Among 10 crystals of four elements, we looked for one with an effective hole mass of 0.4 mₑ, allowing 0.1 mₑ, and evaluated the candidates one by one with PBE in VASP 6.6.1.

The table below lists the minimum direct gap of each candidate, as known from earlier calculations.

```
candidate    structure  minimum direct gap (eV)
Y2TaNbO8          Immm                    2.381
Sc2Si3N4O3     P-42_1m                    2.872
Sc2GaIn2Sb5       Imm2                    0.575
TaNbAg2O6           C2                    1.518
BaHgPbSe3          P-6                    1.061
Na4VSbAs4         I222                    1.183
CsRbMg2I6        P-6m2                    3.183
Cd8Te6SeS         Pmm2                    0.457
Mg6ZnGeSe8        C2/m                    1.346
Al3GaIn2As6         Cm                    0.498
```

For crystals of four elements, earlier results show a larger effective hole mass mostly where the minimum direct gap is larger, so this trend guides the search.

A first calculation for Cd8Te6SeS yields an effective hole mass of 0.2 mₑ.

As this falls short of the target, we moved to Sc2GaIn2Sb5, a crystal with a larger minimum direct gap (0.575 eV), which gives 0.4 mₑ.

That is close enough to the target, 0.4 mₑ, and the search ends with this crystal after two runs.